This search runs through 13 sheets that contain sulfur one by one. It stops at a density of states near the Fermi level of 0.19 states/eV per atom, within 0.02 states/eV per atom. All calculations use LDA in SIESTA 5.4.2.

Earlier calculations supply the mean nearest-neighbour distance for each candidate. The table below gives them.

```
candidate          form  mean nearest-neighbour distance (Å)
V2TeSeS2   single layer                                2.402
HfVS4      single layer                                2.388
VSnS4      single layer                                2.386
ZrSnSe2S2  single layer                                2.566
NbS2           2 layers                                2.454
NbWS4          2 layers                                2.404
NbSnS4     single layer                                2.478
Ta2SnS6    single layer                                2.482
TiVS4      single layer                                2.345
NbSnSe2S2  single layer                                2.513
TaSnS4     single layer                                2.466
Pt2TeS         2 layers                                2.463
TaSeS      single layer                                2.491
```

Earlier results for sheets that contain sulfur show a trend. Those with a larger mean nearest-neighbour distance mostly have a lower density of states near the Fermi level. This guides the choice.

Candidate one is TiVS4. Result: 0.54 states/eV per atom.

That is too high. The next candidate has a larger mean nearest-neighbour distance: TaSnS4, at 2.466 Å. It gives 0.41 states/eV per atom.

The value lies above the target. A candidate with a larger mean nearest-neighbour distance is needed. ZrSnSe2S2, at 2.566 Å, gives 0.20 states/eV per atom.

This crystal meets the target of 0.19 states/eV per atom. The search stops.